### Among films that contain selenium: a crystal with a target ionisation energy

For 11 films that contain selenium, an ionisation energy of 5.5 eV is sought, within 0.1 eV. One candidate at a time is calculated, using HSE06@PBE in GPAW 26.7.0. A separate method, PBE, was used earlier to relax the structures. The band gap of each candidate is known from earlier calculations. The values are listed below.

| candidate | crystal structure | film | band gap (eV) |
|---|---|---|---|
| CdSe(110) | zinc blende | 6.6 Å | 2.201 |
| Mg3Zn3Se5S(010) | Cm | 6.2 Å | 3.266 |
| Cd2TeSe(110) | – | 9 Å, Te at the surface | 1.858 |
| Ca3Se2S(11-20) | P-6m2 | 8.2 Å | 3.273 |
| Ge2SnTeSe2(11-20) | P3m1 | 8.3 Å | 1.173 |
| Cd4SeS3(11-20) | P3m1 | 10.6 Å | 2.336 |
| MgZnSeS(11-20) | P3m1 | 4.1 Å | 4.044 |
| CsRbAu2Se2(010) | Amm2 | 14.3 Å | 2.483 |
| NaBiSeS(11-20) | R3m | 4.1 Å | 2.893 |
| Pb2SeS(110) | P4/mmm | 12.2 Å | 1.613 |
| Mg6Te2SeS3(10-10) | P31m | 6.4 Å | 3.437 |

Among films that contain selenium, a larger band gap has mostly been found together with a higher ionisation energy. The choice of candidates is guided by this.

The search begins with CsRbAu2Se2(010). It gives 4.7 eV. This is too low. So a crystal with a larger band gap is taken next: Mg6Te2SeS3(10-10), with 3.437 eV. It gives 6.4 eV. By a linear estimate, a band gap of about 2.932 eV is needed. The closest remaining candidate is NaBiSeS(11-20) (2.893 eV). The result is 5.5 eV. This crystal is accordingly the one looked for, and no further crystals are examined.